The search asks which of 11 crystals that contain arsenic has a volume per atom of 27.704 Å³, within 0.500 Å³. The volume per atom is calculated with r2SCAN in the unnamed code, one candidate at a time. The known mean atomic masses of the candidates are given in the table that follows.

| candidate | structure | mean atomic mass (u) |
|---|---|---|
| AlIn4As3P2 | I-4m2 | 77 |
| Zn3Ge2As2O2 | I4/mmm | 58 |
| Al3Ga2InAsP5 | Cm | 47 |
| Al7Sb2As2P3 | R3m | 48 |
| In7Sb6As | R3m | 115 |
| Cd2AsCl | R-3m | 84 |
| RbSr2AsBr2 | P-6m2 | 83 |
| MgInAsSe | R3m | 73 |
| LaAs | NiAs type | 107 |
| In3As2P | P3m1 | 88 |
| CaAgAs | P6_3/mmc | 74 |

The choice of candidates followed a trend seen in earlier results for crystals that contain arsenic, where a higher mean atomic mass mostly comes with a larger volume per atom.

The first candidate is Al7Sb2As2P3, which gives 23.578 Å³. Being below the target, this calls for a higher mean atomic mass. The next candidate is therefore MgInAsSe, whose mean atomic mass of 73 u leads to 27.650 Å³. This crystal is the one that was looked for, and the search stopped here.